This search looks for the pressure that gives ScSb (rock salt) a lattice parameter a of 5.7006 Å. The tolerance is 0.0060 Å. Each run uses LDA in Quantum ESPRESSO. Only 0, 1.5, 3 and 6 GPa can be used. Other settings are not available for runs.

The opening run uses 0 GPa. It yields 5.7400 Å. So far the result is too high. Since pressure usually shortens the lattice parameters, the search moves to 3 GPa. That run gives 5.6716 Å. The last two runs define a straight line. It meets the target near 1.7 GPa. The run is made at 1.5 GPa, the nearest setting, and gives 5.7046 Å. The target is met. The search ends here, after three runs.